The task is to identify, among 10 crystals that contain sodium, one with an effective hole mass of 0.4 mₑ within 0.1 mₑ. Calculations with PBE in VASP are carried out for one candidate at a time. The band gap of each candidate is known from earlier calculations and is listed below.

```
candidate   structure  band gap (eV)
NaLaHf2O6        Amm2           3.72
Na2BrF         P4/mmm           4.47
CsNaCl2          R-3m           4.60
NaCaLaCl6        P312           4.39
Na3SbSe2S2       Fmm2           1.37
NaAgBrCl          R3m           2.21
Na2Bi2SeS3       Imm2           0.80
NaYbSe2          R-3m           1.95
NaBiSO         I4_1md           0.50
Na4LiBr5       I4/mmm           4.07
```

The choice among the candidates draws on earlier results for crystals that contain sodium, in which those with a larger band gap mostly also have a larger effective hole mass.

The search started from CsNaCl2, for which the calculated effective hole mass is 1.4 mₑ.

Because the result is too high, a candidate with a smaller band gap followed, namely NaYbSe2 with 1.95 eV. The calculated value is 0.4 mₑ.

This crystal is therefore the one sought, and the search is concluded after two runs.